### Shear modulus of crystals that contain gold: locating a target value

Which of the 13 crystals that contain gold has a shear modulus of 40.54 GPa, within 2.00 GPa, is found by calculating candidates in turn with PET-OMat-S in UPET.

From earlier calculations, the volume per atom of every candidate is known. The values are:

| candidate | volume per atom (Å³) |
|---|---|
| Au2Pb (cubic Laves) | 22.23 |
| Ga8AuSb (C222) | 20.78 |
| Zn2CoAu (P4/mmm) | 13.99 |
| In2CoAuSn6 (C2) | 24.36 |
| LaGaAu (P6_3/mmc) | 23.94 |
| CuAu3 (Cu3Au type) | 16.48 |
| Mn2NiAuPb2 (R3m) | 20.65 |
| AgAuSn2 (P3m1) | 24.02 |
| Zn4AuPd2Pt (Pmmm) | 14.90 |
| Cu3AuSn4 (C2/m) | 20.61 |
| Al2Au (CdI2 type) | 17.13 |
| Sr2AgAuAs2 (P-6m2) | 25.53 |
| BeAu (CsCl type) | 12.99 |

In earlier results for crystals that contain gold, the volume per atom and the shear modulus mostly move in opposite directions: a larger volume per atom, a lower shear modulus. This trend guides the search among the candidates. We start with Cu3AuSn4. The result is 30.60 GPa. Too low, so a smaller volume per atom is chosen: Al2Au, at 17.13 Å³. Result: 41.29 GPa. This is the crystal that was looked for. The search took two runs.